This search covers 9 crystals that contain arsenic, and the aim is a band gap of 0.319 eV within 0.040 eV. Candidates are calculated one by one with PBEsol in GPAW 26.7.0.

The following table gives the mean atomic mass of each candidate, which is already known.

| candidate | structure | mean atomic mass (u) |
|---|---|---|
| Al4GaInSb2As4 | Cm | 69.6 |
| SiPbAs2 | R3m | 96.3 |
| Mg6As3P | R-3m | 40.2 |
| Al3InSb2As2 | Amm2 | 73.6 |
| AlIn3Sb2As2 | Fmm2 | 95.6 |
| MgCdSi2As2P2 | C2 | 50.6 |
| In2B2AsP3 | Pmm2 | 52.4 |
| Ba3AsPS8 | P3m1 | 59.6 |
| Cd2GeSnAs4 | I-42m | 89.5 |

Among crystals that contain arsenic, a higher mean atomic mass has mostly gone with a smaller band gap in earlier results. The choice of candidates follows this trend.

The first candidate is AlIn3Sb2As2, with a band gap of 0.000 eV. With the result too low, Cd2GeSnAs4 is chosen for its lower mean atomic mass of 89.5 u. It yields 0.000 eV. This is too low, so a crystal with a lower mean atomic mass is next: Al3InSb2As2, with 73.6 u. It gives 0.305 eV. With this result, the crystal sought has been found.